## Density of Ba2ZrSnO6 (P4/mmm) as a function of strain along [001] under uniaxial stress

Problem: at which strain along [001] under uniaxial stress does the density of Ba2ZrSnO6 (P4/mmm) reach 6.793 g/cm³, within 0.006 g/cm³? Calculations with rigid-ion Morse in LAMMPS 22 Jul 2025 answer this. Runs can be carried out at -3, -2, -1 and 0 % and at no other setting.

Starting at 0 % gives 6.682 g/cm³.

The last result is too low, and stretching a crystal usually lowers its density. Accordingly, −2 % is tried next. It yields 6.757 g/cm³.

A straight line through the last two runs reaches the target at about −3.0 %. The nearest available setting is −3 %, which gives 6.793 g/cm³.

This meets the target 6.793 g/cm³ within the tolerance. The search ends, having taken three runs.